**Screening indium vacancies by defect formation energy**

This search covers 11 indium vacancies. The goal is a defect formation energy of 3.71 eV, within 0.10 eV. Each candidate is calculated in turn with PET-OMat-S in UPET. For reference, the table gives the outward shift of the neighbours of all candidates. The numbers are from earlier calculations.

```
candidate,crystal structure,defect,mean outward shift of neighbours (Å)
In4Sb3As,P-43m,"In vacancy, cell of 31 atoms",-0.42
Al3InN4,P3m1,"In vacancy, cell of 31 atoms",0.13
InN,I4/mmm,"In vacancy, −2.4% biaxial strain in the (001) plane, cell of 31 atoms",0.15
GaInP2,P3m1,"In vacancy, cell of 35 atoms",-0.28
AlGaInP3,P3m1,"In vacancy, cell of 23 atoms",-0.20
GaIn2SbAs2,P3m1,"In vacancy (next to 3 As and 1 Sb), cell of 23 atoms",-0.33
In6SbAs2P3,P-4m2,"In vacancy (site 3 of 3), cell of 23 atoms",-0.17
Ga2InSb3,Cm,"In vacancy (site 2 of 2), cell of 23 atoms",-0.32
Sc2AlIn2N5,R3m,"In vacancy (site 2 of 2), cell of 39 atoms",0.10
InGaZnO4,R3m,"In vacancy, cell of 27 atoms",0.24
AlInHgSe2S2,C2,"In vacancy, cell of 34 atoms",-0.39
```

The choice of candidate relies on earlier results for indium vacancies. In those results, the defect formation energy is mostly higher where the outward shift of the neighbours is larger.

1. For the In vacancy in In6SbAs2P3, the first candidate, the defect formation energy is 3.34 eV.
2. The value is too low. The next crystal, the In vacancy in Sc2AlIn2N5, has a larger outward shift of the neighbours of 0.10 Å. The result is 3.71 eV.

The search is complete after two runs. This crystal meets the target.